Finding the biaxial strain in the (001) plane that gives Nb2AlCu (Pmmm) the wanted volume per atom

Here's the question: at which biaxial strain in the (001) plane does the volume per atom of Nb2AlCu (Pmmm) reach 16.219 Å³, to within 0.010 Å³? We answer it with PET-OMat-S calculations in UPET 0.3.1. Before guessing, remember that the setting can only be -0.5, 0, +0.5 and +1 %, because those are the runs we are able to do.

We start at 0 % and get 16.044 Å³. Here is the reasoning. The value is too low, and stretching a crystal usually gives it more volume. Following that, we pick +0.5 % and get 16.134 Å³. Drawing a straight line through these two points, the target falls at roughly +0.97 %. We go to +1 %, the closest setting we can use, and get 16.213 Å³. So we are within the tolerance of the target and can stop here.